Which of these 15 crystals that contain hafnium comes to a density of 7.55 g/cm³ within 0.08 g/cm³? Candidates are taken one at a time, with rev-vdW-DF2 calculations in Quantum ESPRESSO.

For guidance, the known mean atomic mass of each candidate:

```
candidate           mean atomic mass (u)
HfTeSe (P-3m1)                    128.35
HfWSeS3 (P3m1)                     89.58
HfSe2 (R-3m)                      112.14
MgHf2GeO6 (R3)                     54.99
ZrHfBr8 (P2)                       90.89
Hf2Te2SeS (P3m1)                  120.54
HfTiTe4 (P-3m1)                   122.79
Zr2HfTaSe8 (P2/m)                  97.80
Hf2MoTe3S3 (Cm)                   103.55
HfPtSe2S2 (Cm)                     99.27
HfTe2 (CdI2 type)                 144.56
HfSeS (R3m)                        96.51
Hf3TaTe6Se2 (P3m1)                136.66
Zr2HfTiSe8 (P2/m)                  86.71
ZrHfTe2Se2 (P2/m)                 113.81
```

As a guide: in earlier results for crystals that contain hafnium, a higher mean atomic mass usually came with a higher density.

1. The first candidate is Zr2HfTaSe8, and its density comes out as 6.72 g/cm³.
2. The value falls short, so we pick Hf2Te2SeS, with a higher mean atomic mass of 120.54 u. Result: 7.48 g/cm³.

This crystal is the one sought, and the search ends.